The task was to find which of 10 crystals that contain lead had a longitudinal speed of sound of 4.31 km/s, within 0.07 km/s. The longitudinal speed of sound was calculated with SevenNet-0 in SevenNet 0.13.0 for one candidate at a time.

From earlier calculations, the mean nearest-neighbour distance of every candidate was already known. These values are listed below.

```
candidate           mean nearest-neighbour distance (Å)
Pb3Se2S (P-3m1)                                   3.063
CoHgPb4 (I422)                                    3.021
ZrHfPb2O6 (R3m)                                   2.131
SrTi2PbO6 (I4mm)                                  2.028
HfSiGePbO8 (P-1)                                  1.884
MoSnPbO6 (P312)                                   2.042
MnPbSe2 (I4_1/amd)                                2.847
Fe3Co3Pb2C2 (Pmmm)                                2.116
SnPb2Te2Se (Imm2)                                 3.061
Pb2OF5 (C2/m)                                     2.143
```

The choice was guided by earlier results for crystals that contain lead, in which a larger mean nearest-neighbour distance was mostly found together with a lower longitudinal speed of sound.

1. First, HfSiGePbO8 was calculated, giving a longitudinal speed of sound of 6.38 km/s.
2. The value was too high. The next candidate therefore had a larger mean nearest-neighbour distance: MnPbSe2, with 2.847 Å, which gave 3.80 km/s.
3. To bring the value up, a candidate with a smaller mean nearest-neighbour distance was needed. The choice was Pb2OF5, at 2.143 Å, and its result was 2.99 km/s.
4. Against the rule of thumb, Pb2OF5 took the result further from the target. The mean nearest-neighbour distance was clearly not the only thing that counted, and the search went on. To bring the value up, a candidate with a smaller mean nearest-neighbour distance was needed. The choice was SrTi2PbO6, at 2.028 Å, and its result was 4.40 km/s.
5. A linear estimate from the last two results placed the target at a mean nearest-neighbour distance of about 2.035 Å. The nearest candidate left was MoSnPbO6 (2.042 Å), which gave 4.26 km/s.

This crystal was therefore the one sought, found after five runs.